Tuning the band gap of SiS2 (P4_2/nmc) by number of layers

For SiS2 (P4_2/nmc), the question was at which number of layers its band gap would equal 1.966 eV, to within 0.006 eV. Runs with r2SCAN+D3(BJ) in GPAW were made to answer it. The calculations were restricted to the settings 1, 2, 3 and 4 layers, and no other values were accessible.

Starting at 2 layers, the first result was 2.009 eV. The value lay above the target, but one run did not indicate the direction of change. A second run at 3 layers gave 1.967 eV. The result lay within the tolerance of the target, so the search for 1.966 eV was complete after two runs.